## Which of the crystals that contain palladium has the target maximum atomic spin moment?

The aim is to find, among 12 crystals that contain palladium, one whose maximum atomic spin moment is 1.76 μB to within 0.10 μB. Each candidate is calculated in turn with PBEsol, using the unnamed plane-wave code.

We already have the density of states near the Fermi level for all candidates from earlier calculations. Here they are:

| candidate | structure | DOS within 0.2 eV of the Fermi level (states/eV per atom) |
|---|---|---|
| CeMgPd | P-62m | 2.736 |
| CoPdSi | Amm2 | 0.750 |
| CoNi6Pd | P4/mmm | 1.359 |
| Ni3Pd | Fm-3m | 1.619 |
| Fe2Co3Pd3 | Fmmm | 0.829 |
| Co2NiPd | R-3m | 1.192 |
| MnPd2As | Heusler | 0.380 |
| LiMnPd2 | Heusler | 0.295 |
| In2Co3Pd3Sb2 | Pmm2 | 0.773 |
| NiPd | I4_1/amd | 1.565 |
| FePd | C2/m | 0.662 |
| CoPdB | Ima2 | 0.945 |

Earlier results for crystals that contain palladium show that those with a higher density of states near the Fermi level mostly have a smaller maximum atomic spin moment, which helps choose where to look next. We start with Fe2Co3Pd3, which gives a maximum atomic spin moment of 2.90 μB. The result is too high, so the next density of states near the Fermi level should be higher. CoNi6Pd has 1.359 states/eV per atom. It gives 1.81 μB. With that, the crystal we were after is found, after two runs.